Using VASP 6.6.1 with rev-vdW-DF2, we go through 9 sheets that contain tin, one at a time, to find an effective hole mass of 0.75 mₑ within 0.06 mₑ. For each candidate, the band gap is known from earlier calculations and appears below.

| candidate | form | band gap (eV) |
|---|---|---|
| SnSeS | single layer | 0.859 |
| V2Sn3O8 | 3 layers | 2.037 |
| PbSnS2 | 2 layers | 1.018 |
| NbSn2BiO6 | single layer | 2.797 |
| MnSnP2S6 | single layer | 1.109 |
| PtSnSe4 | 3 layers | 0.367 |
| ZrSnF6 | 2 layers | 4.127 |
| SnPbTe2 | 2 layers | 0.576 |
| HfSn2SeS5 | 2 layers | 0.597 |

In earlier results for sheets that contain tin, band gap and effective hole mass mostly rise together: a larger band gap tends to mean a larger effective hole mass.

The first candidate is HfSn2SeS5, with an effective hole mass of 0.38 mₑ. Too low. We move to MnSnP2S6, whose band gap is larger at 1.109 eV, and get 0.78 mₑ. This crystal is the one we were looking for, and the search stops here.